### Screening crystals that contain bismuth by band gap

We have 9 crystals that contain bismuth. We want one whose band gap is 3.419 eV, give or take 0.100 eV. Candidates are calculated one by one with HSE06@PBE in GPAW. Before these calculations, each crystal structure had been relaxed with PBE+D3(BJ). We start from the mean atomic mass, which is known for all candidates:

```
candidate  structure  mean atomic mass (u)
Bi2IBr            Cm                156.19
Bi2Te2O       P4/nmm                137.83
BiSbTeS2        P2/m                104.49
Bi4Se3S3        C2/m                116.90
InBiSe3          R3m                112.14
LiBiCl4         C2/m                 59.62
LiBiI4          C2/m                120.59
Bi4Sb2Te9       C2/m                148.52
LiBiBr4         C2/m                 89.26
```

For crystals that contain bismuth, earlier results link mean atomic mass and band gap. Where the mean atomic mass is higher, the band gap is mostly smaller. That steers the search. Start with InBiSe3. The calculated band gap is 0.855 eV. That is too low. So we pick a crystal with a lower mean atomic mass: LiBiCl4, whose mean atomic mass is 59.62 u. It gives 3.739 eV. Too high. The next candidate should have a higher mean atomic mass. We take LiBiBr4 (89.26 u), which gives 3.179 eV. The search ends here without a match. The results so far and the rule behind the search suggest that the wanted crystal should have a mean atomic mass between 59.62 u and 89.26 u. None of the untried candidates falls in that range. The closest result was that of LiBiBr4, at 3.179 eV.